# Finding the biaxial strain in the (0001) plane at which AlGa3O6 (R3) reaches a given in-plane stress

The question is at which biaxial strain in the (0001) plane the in-plane stress of AlGa3O6 (R3) reaches 12.96 GPa, within 1.00 GPa. I answered it with PET-OMAD-S calculations in UPET 0.3.1. We can only run the calculations at -3, -1.5, +1.5 and +3 %.

I started at +1.5 %, which gives 6.56 GPa.

The value so far is too low. Since more stretching needs more tensile stress, the next run was +3 %, which gave 12.73 GPa.

This lies within the tolerance of the target, which ends the search.